We search 9 crystals of space group P3m1 that contain selenium for a crystal whose longitudinal speed of sound is 3.56 km/s to within 0.04 km/s. Each candidate is calculated separately with PET-MAD-S 1.6, using UPET. Each candidate is listed with its mean atomic mass, which is known beforehand.

| candidate | mean atomic mass (u) |
|---|---|
| Zn3HgTe2Se2 | 101 |
| Cd6TeSeS4 | 84 |
| Zn4TeSe2S | 72 |
| Cd4TeSeS2 | 90 |
| InCuSe2 | 84 |
| MgCdHgSe3 | 96 |
| Mg2Zn2TeSe3 | 68 |
| Hg2SeS | 128 |
| Zn6TeSe3S2 | 68 |

For crystals of space group P3m1 that contain selenium, earlier results suggest that the longitudinal speed of sound is mostly lower where the mean atomic mass is higher. We use this as a guide.

We start with Hg2SeS, which gives 3.00 km/s. Because the last result is too low, the next choice is Zn3HgTe2Se2, a crystal with a lower mean atomic mass (101 u). It gives 3.54 km/s. The result is within the tolerance, so this is the crystal we were looking for.